Finding the share of Ag replaced by Ni that gives In2Ag (I4/mcm) the wanted lattice parameter a

At which share of Ag replaced by Ni does the lattice parameter a of In2Ag (I4/mcm) reach 6.75 Å, within 0.03 Å? I answer this question with r2SCAN calculations in the unnamed code. The settings at which I am able to carry out runs are 0, 25, 50, 75 and 100 %.

The first run, at 50 %, gives 6.67 Å.
That is too low, and a single run does not tell me which way to go, so I make a second run at 75 %. It gives 6.47 Å.
The direction was wrong. On the other side, at 0 %, the value is 6.91 Å.
The linear estimate from the last two runs puts the target at about 27 %. The nearest setting I can use is 25 %, and there I get 6.76 Å.
With this I have reached 6.75 Å within the tolerance, after four runs in all.